I searched for the pressure at which the volume per atom of Zn3CdSe2S2 (P3m1) is 22.89 Å³, give or take 0.20 Å³, using PBE in the unnamed plane-wave code. For the setting itself, the options are limited to 0, 2, 4, 6 and 8 GPa.

I started at 0 GPa, which gave 23.24 Å³. With the current value too high, and given that pressure lowers the volume per atom, the sensible next step was 4 GPa. It produced 21.85 Å³. The target lies between the results at 0 GPa and 4 GPa, so I tried 2 GPa, which lies between them. It gave 22.49 Å³. Neither of the adjacent settings 0 GPa and 2 GPa gets within the tolerance, although 22.89 Å³ lies between what they give. The best of them is 0 GPa, with 23.24 Å³. By linear interpolation the target would be reached at about 0.9 GPa, which is not one of the available settings.